# Pressure as a control on the density of Cu3Au4PdSn4 (C2/m)

For Cu3Au4PdSn4 (C2/m), the question is which pressure yields a density of 11.912 g/cm³ within 0.030 g/cm³. Calculations with PBEsol, carried out in SIESTA, provide the answer. Calculations are available only at the following settings: 0, 1.5, 3 and 6 GPa.

The search opens with a run at 1.5 GPa, which gives 12.078 g/cm³.
The current value is too high, and the physics offers a clear guide here: pressure raises the density. Following this, the search turns to 0 GPa, where the value is 11.930 g/cm³.
This meets the target of 11.912 g/cm³ within the tolerance, which concludes the search after two runs.